# Biaxial strain in the (001) plane required for a target strain normal to the plane in La3BePS4 (P-43m)

The aim was a strain normal to the plane of 1.12 % for La3BePS4 (P-43m), with a tolerance of 0.20 %, reached by varying the biaxial strain in the (001) plane. All runs were done in UPET 0.3.1 at the PET-OMAD-S level. Runs were available for -2, -1, +1 and +2 %, and only for these.

At -2 %, the starting point, the result was 2.28 %. -1 % was run next and gave 1.16 %. It lay on the side indicated by physics, since a crystal that is stretched in a plane usually gets thinner across it and the value so far had been too high. The search ended here, since the result was within the tolerance.